### The biaxial strain in the (010) plane needed for a set band gap of WSiGeO6 (P2)

At which biaxial strain in the (010) plane does the band gap of WSiGeO6 (P2) reach 2.858 eV, within 0.006 eV? Answered by PBE calculations in CP2K 2026.2. Geometries come from an earlier relaxation with rev-vdW-DF2. The settings are limited to -1.6, -0.8, 0, +0.8 and +1.6 %.

Run 1, at 0 %, gives 2.836 eV. The value is below target. One run does not show which way to go, so -1.6 % is tried next, giving 2.754 eV. The last two points, joined by a straight line, give about +0.43 %. Closest available is +0.8 %, giving 2.857 eV. This lies within tolerance. No further runs are needed.